Finding the strain along [110] under uniaxial stress at which Zn2CuAg (P4/mmm) reaches a target density

We sought the strain along [110] under uniaxial stress at which the density of Zn2CuAg (P4/mmm) reaches 8.534 g/cm³, within 0.005 g/cm³, using PBE calculations in VASP 6.6.1. Within this study, runs can be made at 0, +1.5, +3 and +4.5 % and at no other setting.

We started at 0 %, which gives 8.588 g/cm³. At this stage the result was too high. It is known that stretching a crystal usually lowers its density, so +3 % was chosen next, giving 8.531 g/cm³. No further settings were tried, as this value falls within the tolerance. The search thus required two runs.